**Tuning the density of states near the Fermi level of CoPtSi2 (Pmc2_1) by share of Si replaced by In**

The question is which share of Si replaced by In gives CoPtSi2 (Pmc2_1) a density of states near the Fermi level of 0.262 states/eV per atom, allowing a deviation of 0.010 states/eV per atom. I answer it with CP2K, at the PBE level. I can only run calculations at the following settings: 0, 6.25, 12.5 and 25 %.

The run at 6.25 % comes first and gives 0.297 states/eV per atom.

Too high. To find the direction I need a second point, and at 12.5 % I obtain 0.335 states/eV per atom.

The linear estimate through the last two points is 0.5 %. Taking the nearest available setting, 0 %, I obtain 0.261 states/eV per atom.

The result 0.261 states/eV per atom at 0 % lies close enough to 0.262 states/eV per atom, and I stop here, having made three runs.